Calculations with rev-vdW-DF2, carried out in VASP 6.6.1, were used to determine the biaxial strain in the (0001) plane at which the density of GaGe2SbTe5 (P3m1) equals 6.362 g/cm³ within 0.004 g/cm³. Calculations are available only at the following settings: -0.5, 0, +0.5 and +1 %.

The first run, at 0 %, gives 6.335 g/cm³. As stretching a crystal usually lowers its density, and the value obtained so far was too low, the search continued with -0.5 %. The result was 6.364 g/cm³. As the result falls within the tolerance, the search is complete.